**Which of the crystals that contain scandium has the wanted density**

The task is to find, among 10 crystals that contain scandium, one with a density of 6.469 g/cm³, give or take 0.200 g/cm³. Each candidate is calculated in turn with PET-OMAD-S in UPET. The mean atomic mass of each candidate is known in advance, as the table shows:

| candidate | mean atomic mass (u) |
|---|---|
| ScZrRu2 (P4/mmm) | 84.6 |
| Y2Sc2AlIn3N8 (P2) | 47.0 |
| ScNbSn4 (F222) | 102.1 |
| Y6ScAlN8 (P2/m) | 44.8 |
| ScInN2 (P3m1) | 46.9 |
| Sc5AlN6 (C2/m) | 28.0 |
| MgScAu2 (Heusler) | 115.8 |
| YSc4N5 (C2/m) | 33.9 |
| YSc3Ga2N6 (Pmm2) | 37.3 |
| Sc2AlInN4 (Pmm2) | 36.0 |

The choice of candidates draws on a trend seen in crystals that contain scandium. There, a higher mean atomic mass mostly goes with a higher density.

1. The first calculation is for YSc3Ga2N6. It yields 5.526 g/cm³.
2. This is below the target. A candidate with a higher mean atomic mass should help, and ScInN2 has one, at 46.9 u. Its result is 5.371 g/cm³.
3. With ScInN2, the value went the wrong way. The mean atomic mass clearly does not tell the whole story. We continue. Because the result is too low, Y2Sc2AlIn3N8 is calculated next. Its mean atomic mass of 47.0 u is higher, and it yields 6.375 g/cm³.

That makes this crystal the answer. It took three runs to find it.